# Matching a wanted Young's modulus within crystals that contain antimony

We want a crystal with a Young's modulus of 63.84 GPa, give or take 3.00 GPa, from a set of 9 crystals that contain antimony. Each candidate gets its own MACE-MPA-0 calculation in MACE 0.3.16. For reference, the table below gives the volume per atom of the candidates, taken from earlier calculations.

```
candidate    structure  volume per atom (Å³)
In4SbP3          I-42m                 28.65
In2CdGeSb4       I-42m                 34.39
Al5InSbN5         P3m1                 13.67
Ga2In2Sb3As       Amm2                 31.38
GaB5Sb5As           Cm                 19.33
Ba3SrBiSb         Pmmm                 43.19
Al5Sb2AsP2          C2                 24.34
GaIn2BiSb2        Imm2                 34.91
Sc5CoSb3      P6_3/mcm                 21.29
```

We can use a trend seen before in crystals that contain antimony: a larger volume per atom mostly comes with a lower Young's modulus. It points to the next candidate.

For Al5Sb2AsP2, the first candidate, the calculation gives 89.47 GPa. That is above the target. A crystal with a larger volume per atom should help, so Ga2In2Sb3As (31.38 Å³) is next, giving 55.05 GPa. By a linear estimate, the target needs a volume per atom of about 29.58 Å³. Among the remaining crystals, In4SbP3 is closest at 28.65 Å³. Its result is 63.43 GPa. That fits the target of 63.84 GPa. The crystal is found after three runs.